Searching films that contain germanium for a wanted ionisation energy

Using HSE06@PBE in GPAW, we calculate the ionisation energy of 15 films that contain germanium, one at a time, until we find one at 6.3 eV within 0.2 eV. Before these calculations, all structures were relaxed with PBEsol.

Earlier calculations give us a starting point: the band gap of each candidate, shown in the table below.

```json
[
  {"candidate": "Si3Ge(100)", "crystal structure": "Pmn2_1", "film": "3.9 Å, H-capped", "band gap (eV)": 2.83},
  {"candidate": "GeO2(100)", "crystal structure": "P4_2/mnm", "film": "4.4 Å", "band gap (eV)": 4.22},
  {"candidate": "GeSnTeS(11-20)", "crystal structure": "R3m", "film": "8.2 Å", "band gap (eV)": 1.10},
  {"candidate": "Ge2SnTe3(010)", "crystal structure": "Cm", "film": "8.5 Å", "band gap (eV)": 0.93},
  {"candidate": "SiGeN2O(010)", "crystal structure": "Cc", "film": "11.3 Å", "band gap (eV)": 3.89},
  {"candidate": "CdGeP2(110)", "crystal structure": "I-42d", "film": "6.1 Å", "band gap (eV)": 1.18},
  {"candidate": "Ga2SiGeO7(010)", "crystal structure": "Cm", "film": "4.1 Å", "band gap (eV)": 3.47},
  {"candidate": "Si3GeSn2(100)", "crystal structure": "Imm2", "film": "6.2 Å, H-capped", "band gap (eV)": 1.67},
  {"candidate": "Ge2SnTe2Se(11-20)", "crystal structure": "P3m1", "film": "6.3 Å", "band gap (eV)": 0.63},
  {"candidate": "Si2GeN4(010)", "crystal structure": "P2_1/m", "film": "4.5 Å", "band gap (eV)": 1.91},
  {"candidate": "Ge2PNO(010)", "crystal structure": "Cc", "film": "12.4 Å", "band gap (eV)": 2.21},
  {"candidate": "SiGeO4(010)", "crystal structure": "P2_1/c", "film": "4.3 Å", "band gap (eV)": 5.00},
  {"candidate": "SiGe3(10-10)", "crystal structure": "P6_3mc", "film": "13.7 Å, H-capped", "band gap (eV)": 1.25},
  {"candidate": "GeSe(11-20)", "crystal structure": "R3m", "film": "9.8 Å", "band gap (eV)": 0.86},
  {"candidate": "ZrGeO4(010)", "crystal structure": "Cmmm", "film": "13.4 Å", "band gap (eV)": 3.10}
]
```

We can use what earlier results tell us about films that contain germanium. In these, the ones with a larger band gap mostly also have a higher ionisation energy, and this steers the search.

1. First up is SiGe3(10-10). Its ionisation energy is 4.7 eV.
2. Too low. The next candidate should have a larger band gap, so we pick Ge2PNO(010), with 2.21 eV, and get 6.2 eV.

That makes this crystal the one we wanted, and the search is done.